This section searches for the pressure that brings the mean nearest-neighbour distance of Ga2B3As2N3 (Cm) to 1.739 Å, to within 0.001 Å, using PBE calculations in VASP. The choice is limited to 0, 2, 4 and 6 GPa, since these are the only settings at which runs can be made.

A first run is made at 0 GPa. It gives 1.749 Å. Here the value is too high, and pressure usually brings the atoms closer together. This points to 4 GPa as the next setting, which yields 1.739 Å. This meets the target of 1.739 Å within the tolerance, and no further runs are needed.